Among 10 crystals that contain sodium, the aim is one with a band gap of 0.784 eV, give or take 0.100 eV. The band gap is calculated with LDA in SIESTA for one candidate after another. The structures themselves come from an earlier relaxation with PBE. For every candidate, the mean atomic mass is known in advance, as follows.

```
candidate,mean atomic mass (u)
NaYInAg (P4mm),83.6
Na2TaNbO6 (R3),41.6
Na2TaNbO6 (C2),41.6
Na4Cd2CS2 (P4/mmm),43.7
NaLiHg2Te2 (P-3m1),114.4
Na3Ag2F5 (Immm),38.0
NaLiCu2Te2 (P-3m1),68.7
Na2O (Pnma),20.7
NaZnHCl2 (Pmmm),32.1
NaLiNb2O6 (R3),31.2
```

A useful pattern holds for crystals that contain sodium in earlier results: a higher mean atomic mass mostly comes with a smaller band gap. The search starts with Na2TaNbO6 (C2), which gives 3.739 eV. Above the target, then. Next in line is NaLiHg2Te2, chosen for its higher mean atomic mass of 114.4 u, and it gives 0.000 eV. To bring the value up, a crystal with a lower mean atomic mass is chosen: NaYInAg, at 83.6 u. It gives 0.000 eV. Since the value is below the target, NaLiCu2Te2 follows, its mean atomic mass of 68.7 u being lower. It returns 0.741 eV. This crystal fits, and the search ends here.